**Searching among films with (111) faces for a crystal with a chosen surface energy**

The question here is which of 9 films with (111) faces has a surface energy of 2.7 J/m², within 0.1 J/m². The surface energy is calculated for one candidate at a time with PET-OMat-S in UPET 0.3.1.

Each candidate's mean nearest-neighbour distance has been calculated before, and the table below summarizes these results.

```json
[
  {"candidate": "Cu(111)", "crystal structure": "fcc", "film": "4.1 Å", "mean nearest-neighbour distance (Å)": 2.54},
  {"candidate": "Fe(111)", "crystal structure": "bcc", "film": "7.4 Å", "mean nearest-neighbour distance (Å)": 2.38},
  {"candidate": "Fe3Ge(111)", "crystal structure": "Cu3Au type", "film": "4.2 Å", "mean nearest-neighbour distance (Å)": 2.47},
  {"candidate": "Co(111)", "crystal structure": "fcc", "film": "15.9 Å", "mean nearest-neighbour distance (Å)": 2.46},
  {"candidate": "Ga2Au(111)", "crystal structure": "antifluorite", "film": "7.2 Å", "mean nearest-neighbour distance (Å)": 2.65},
  {"candidate": "NiCu3(111)", "crystal structure": "Cu3Au type", "film": "6.1 Å", "mean nearest-neighbour distance (Å)": 2.51},
  {"candidate": "Rb2S(111)", "crystal structure": "antifluorite", "film": "4.5 Å", "mean nearest-neighbour distance (Å)": 3.40},
  {"candidate": "NiSi2(111)", "crystal structure": "fluorite", "film": "6.3 Å", "mean nearest-neighbour distance (Å)": 2.33},
  {"candidate": "La3In(111)", "crystal structure": "Cu3Au type", "film": "14.7 Å", "mean nearest-neighbour distance (Å)": 3.48}
]
```

Since, among films with (111) faces, the surface energy has mostly been lower where the mean nearest-neighbour distance is larger, the workflow takes this into account when choosing the next candidate.

Beginning with NiCu3(111), the workflow obtains a surface energy of 1.6 J/m².

Since the result lies below the target, a crystal with a smaller mean nearest-neighbour distance is taken next: Fe(111), at 2.38 Å, which gives 2.8 J/m².

This crystal is therefore the one the search was looking for, and the search ends after two runs.